The question addressed here is at which biaxial strain in the (001) plane the minimum direct gap of Sc4InN5 (Immm) reaches 0.67 eV, within 0.01 eV. It is answered by WC calculations in SIESTA 5.4.2. All values refer to crystal structures that had been relaxed with r2SCAN in an earlier step. Only the settings -1.5, 0, +1.5 and +3 % are accessible to the calculations.

The initial run is made at 0 % and yields 0.75 eV. The value exceeds the target. Since one run does not indicate the direction of change, a second calculation is made at +1.5 %. It gives 0.82 eV. The straight line through the two most recent results meets the target at roughly −1.7 %. At −1.5 %, the nearest setting that can be used, the calculation gives 0.67 eV. Since this is within the tolerance, the search terminates here, having required three runs.